The target here is a volume per atom of 27.13 Å³ for Cd4TeSeS2 (Pm), accepted within 0.05 Å³. Runs at different values of the pressure are calculated with PBEsol in VASP until one meets it. Calculations are possible at 0, 0.5, 1, 1.5 and 2 GPa. Settings in between these values are not covered.

The search starts at 0 GPa, where the result is 27.85 Å³. A result that is too high can be corrected with a known relation, namely that pressure lowers the volume per atom. Following it, the search continues at 1 GPa, which gives 27.34 Å³.

From the last two runs, a linear estimate puts the target at about 1.41 GPa. The run is made at 1.5 GPa, the nearest available setting, and gives 27.11 Å³. With this result inside the tolerance, the workflow stops, having used three runs in total.